**Finding the biaxial strain in the (100) plane that gives Si3Sn2 (Imm2) a chosen mean nearest-neighbour distance**

For Si3Sn2 (Imm2), a mean nearest-neighbour distance of 2.448 Å is targeted, with a tolerance of 0.001 Å. The biaxial strain in the (100) plane is varied, and each setting is calculated with LDA in SIESTA. The available runs cover the settings -1, -0.5, 0, +0.5 and +1 %. No other setting can be run.

Starting at -0.5 %, the calculation returns 2.442 Å.

The value obtained so far was too low. It is known that stretching a crystal usually moves its atoms apart. The next run therefore used 0 %, on the side this points to. It gave 2.448 Å.

This result lies within the tolerance, so the search ends here.